**Finding the share of Sb replaced by As that gives Al3GaSb4 (P-43m) a chosen Debye temperature**

For Al3GaSb4 (P-43m), the Debye temperature depends on the share of Sb replaced by As. The search seeks a Debye temperature of 289 K, within 5 K. The calculations use VASP with r2SCAN. Calculations are available only at 0, 25, 50, 75 and 100 %.

A first calculation at 100 % yields 389 K.

A result that is too high at an extreme setting leaves settings on one side only. The search therefore continued with 50 %. This run gave 332 K.

The last run came closer without reaching the target. The search continues to 25 %. This yields 309 K.

The last two runs define a straight line. It meets the target at about 3 %. The next run is at 0 %, the nearest setting. The result is 288 K.

The value is within the tolerance of the target, so the search stopped.